Selecting crystals of space group P3m1 that contain carbon by elastic constant C33

Among 11 crystals of space group P3m1 that contain carbon, one with an elastic constant C33 of 90.42 GPa within 9.00 GPa is sought. MACE-MPA-0 calculations in MACE treat one candidate at a time. The following values of formation energy come from earlier calculations on the candidates.

```
candidate	formation energy (eV/atom)
WMoSiC	-0.0646
HfNb2SiC2	-0.6019
GeSnPb7C7	1.2190
HfSi4Ge2C3	-0.0354
Ti3Al2Mo3C4	-0.5106
HfTa3Al2C2	-0.5987
VAlC2	0.0507
Ti2Mo2CN3	-0.7555
V2GeSnC2	0.3312
Ge5C7	0.7752
HfTa3C2O2	-1.0275
```

Earlier results for crystals of space group P3m1 that contain carbon show that those with a higher formation energy mostly have a lower elastic constant C33. This trend guides the choice of candidates, and it applies only to crystals of space group P3m1 that contain carbon. The search begins with HfTa3C2O2, whose elastic constant C33 comes out at 288.59 GPa. Too high: the search moves to a higher formation energy, choosing WMoSiC (-0.0646 eV/atom). The result is 334.52 GPa. With WMoSiC, the result moved the wrong way despite its formation energy. Other factors play a part, and the search goes on. The next candidate, Ge5C7, has a higher formation energy of 0.7752 eV/atom and gives 124.08 GPa. This is too high, so a crystal with a higher formation energy is next: GeSnPb7C7, with 1.2190 eV/atom. It gives 84.51 GPa. The value lies within the tolerance, so this crystal is the answer to the search.